Searching among crystals that contain lithium for a given effective hole mass

The task is to find, among 13 crystals that contain lithium, a crystal with an effective hole mass of 2.854 mₑ, to within 0.100 mₑ. Each candidate is calculated separately with PBE+D3(BJ) in the unnamed plane-wave code. We start from values found in earlier calculations. The following table gives the band gap for each candidate.

<table>
<tr><th>candidate</th><th>structure</th><th>band gap (eV)</th></tr>
<tr><td>KLiH2O2</td><td>C2</td><td>3.395</td></tr>
<tr><td>LiBiO2</td><td>P4mm</td><td>1.531</td></tr>
<tr><td>LiSbO2</td><td>P3m1</td><td>1.367</td></tr>
<tr><td>Li3Al2GaS6</td><td>C2</td><td>1.983</td></tr>
<tr><td>LiAsO2</td><td>P3m1</td><td>1.817</td></tr>
<tr><td>LiGeH3O3</td><td>Pna2_1</td><td>3.564</td></tr>
<tr><td>LiYI2F2</td><td>R3m</td><td>1.512</td></tr>
<tr><td>LiH3CS3</td><td>Pna2_1</td><td>2.410</td></tr>
<tr><td>LiBiBr2Cl2</td><td>Cmmm</td><td>2.629</td></tr>
<tr><td>LiSiH3O3</td><td>Pna2_1</td><td>4.636</td></tr>
<tr><td>NaLiNb2Br12</td><td>Pc</td><td>1.455</td></tr>
<tr><td>Li3AgAuCl5</td><td>Imm2</td><td>0.959</td></tr>
<tr><td>Li3AlGa2S6</td><td>C2</td><td>1.662</td></tr>
</table>

Among crystals that contain lithium, a larger band gap has mostly gone with a larger effective hole mass in earlier results. This helps us decide which candidate to try.

We begin with NaLiNb2Br12. Its effective hole mass comes out as 1.911 mₑ.

We are below the target, so the next crystal should have a larger band gap. LiBiBr2Cl2 fits, with 2.629 eV, and gives 0.720 mₑ.

For LiBiBr2Cl2 the value went the wrong way, although the rule of thumb said otherwise. The band gap alone does not decide the outcome, and we continue. We are below the target, so the next crystal should have a larger band gap. LiSiH3O3 fits, with 4.636 eV, and gives 2.900 mₑ.

The result lies within the tolerance, so we have found the crystal we wanted after three runs.